## Finding the share of B replaced by Al that gives B2AsP (P-4m2) a chosen density

At which share of B replaced by Al does B2AsP (P-4m2) have a density of 4.36 g/cm³, within 0.06 g/cm³? Calculations with LDA in CP2K 2026.2 provide the answer. It is worth keeping in mind that the runs are limited to a fixed set of settings, namely 0, 25, 75 and 100 %.

Our first run is at 75 %. It gives 3.39 g/cm³. This value lies below the target. One run alone does not tell us in which direction to go, so we try 0 % next and obtain 4.33 g/cm³. This result is close enough to the target of 4.36 g/cm³, and the search stops after two runs.